Finding the biaxial strain in the (001) plane that gives BaTiO3 (P4mm) its target in-plane stress

The question for BaTiO3 (P4mm) is at which biaxial strain in the (001) plane its in-plane stress reaches 2.35 GPa, within 0.40 GPa. We answer it with PBEsol calculations in Quantum ESPRESSO. For this study, runs are limited to -1.5, -0.75, +0.75 and +1.5 %, with nothing in between.

First up is +1.5 %, giving 4.25 GPa. So far the result is too high. We know that more stretching needs more tensile stress, so that points to +0.75 % as the next setting. It gives 2.17 GPa. That result is within the tolerance, which wraps up the search after two runs.